We want to find the biaxial strain in the (001) plane that brings the mean nearest-neighbour distance of Cd2Pb3Se5 (C2/m) to 2.8567 Å, within 0.0020 Å. The mean nearest-neighbour distance is calculated with r2SCAN, using VASP. Calculations can be run only at the following settings: -2, -1, 0, +1 and +2 %.

Starting at -1 %, the calculation gives 2.8530 Å.

The value so far is too low. Since stretching a crystal usually moves its atoms apart, the next run moves to +1 %, which gives 2.8696 Å.

The results at -1 % and +1 % bracket the target. A run at 0 %, between them, gives 2.8628 Å.

The search ends without a setting inside the tolerance. Settings -1 % and 0 % are neighbours, and their results bracket 2.8567 Å without either falling within range. Of the two, -1 % comes closest with 2.8530 Å. Interpolating linearly between them puts the target at about -0.6 %.

For reference, all runs are collected in the following table in the order they were made.

\begin{tabular}{lr}
\hline
strain (\%) & mean nearest-neighbour distance (Å) \\
\hline
-1 & 2.8530 \\
1 & 2.8696 \\
0 & 2.8628 \\
\hline
\end{tabular}